For Mg3BN3 (P4/mmm), the biaxial strain in the (001) plane is varied until the strain normal to the plane comes to 0.8 % within 0.1 %, with each run calculated by HSE06 in VASP 6.6.1. For now, the runs are limited to the settings -2, -1, +1 and +2 %.

At +2 %, the first result is -0.7 %. The value so far is too low. Because a crystal that is stretched in a plane usually gets thinner across it, the next run uses -1 %, which gives 0.4 %. A straight line through the last two runs reaches the target at about -2.1 %. The nearest available setting is -2 %, which gives 0.8 %. Here the result falls within the tolerance around the target 0.8 %, and the search ends.